## Crystals that contain silicon screened for a target Fermi velocity

Calculations with PW91 in GPAW are used to search 15 crystals that contain silicon. The target is a Fermi velocity of 10.06 ×10⁵ m/s, with a tolerance of 0.30 ×10⁵ m/s. One candidate is calculated at a time. Earlier calculations give the volume per atom for every candidate. The following table lists them.

| candidate | volume per atom (Å³) |
|---|---|
| Si2Sn (P6/mmm) | 20.65 |
| CoSi (CsCl type) | 10.92 |
| NiPdSi (half-Heusler) | 14.22 |
| IrSi (CsCl type) | 13.64 |
| NiSi2 (fluorite) | 13.53 |
| SiGe (I-4m2) | 17.40 |
| NiSi (CsCl type) | 11.51 |
| PdPtSi (half-Heusler) | 15.78 |
| ZrSiGeC (R3m) | 18.82 |
| TiSi (Cmmm) | 14.65 |
| GaSi (I-4m2) | 17.51 |
| TaNi2Si (P4mm) | 12.92 |
| NbSiGeC (R3m) | 17.09 |
| SiPb (I-4m2) | 24.64 |
| InSi (I-4m2) | 21.62 |

We draw on earlier results for crystals that contain silicon. In these, a larger volume per atom usually comes with a higher Fermi velocity. The search is guided accordingly.

The starting candidate is PdPtSi. The value obtained is 6.17 ×10⁵ m/s.

Too low. We move to a larger volume per atom and select Si2Sn, with 20.65 Å³. There the value is 9.98 ×10⁵ m/s.

This crystal meets the requirement, and the search ends.